A search of crystals that contain zinc for a target minimum direct gap

This section shows how to search a set of 10 crystals that contain zinc for a minimum direct gap of 0.80 eV, within 0.10 eV. The minimum direct gap of each candidate is calculated in turn with PBEsol in VASP.

The table below lists the formation energy of each candidate, as known from earlier calculations.

| candidate | formation energy (eV/atom) |
|---|---|
| ZnCO3 (R-3c) | -1.5036 |
| Zn3Hg2S5 (R3m) | -0.5216 |
| MgZn3S4 (I-42m) | -0.9561 |
| ZnCu2SiS4 (I-4) | -0.5954 |
| Mg3ZnTe4 (P-43m) | -0.7029 |
| Zn4Te3Se (Pmm2) | -0.4528 |
| ZnBe2CdO4 (Pm) | -1.8923 |
| Zn2HgTe3 (P6_3mc) | -0.2857 |
| Mg5Zn2O7 (Immm) | -2.4172 |
| Zn2HgTe2Se (I-4m2) | -0.3591 |

Among crystals that contain zinc, a higher formation energy has mostly gone together with a smaller minimum direct gap in earlier results. This helps us decide which candidate to try next.

Our starting candidate is ZnCu2SiS4, whose minimum direct gap is found to be 1.63 eV. Because this is too high, the next run is for Zn2HgTe2Se, a crystal with a higher formation energy (-0.3591 eV/atom). It yields 0.16 eV. From a straight line through the last two results we estimate a formation energy of about -0.4620 eV/atom. The best match among the remaining crystals is Zn4Te3Se (-0.4528 eV/atom), for which we find 0.99 eV. After three runs, the search can be brought to a close. The results so far, read together with the guiding rule, place the formation energy of the wanted crystal between -0.4528 eV/atom and -0.3591 eV/atom. None of the candidates not yet tried lies in this interval. The nearest value obtained was that of Zn4Te3Se, at 0.99 eV.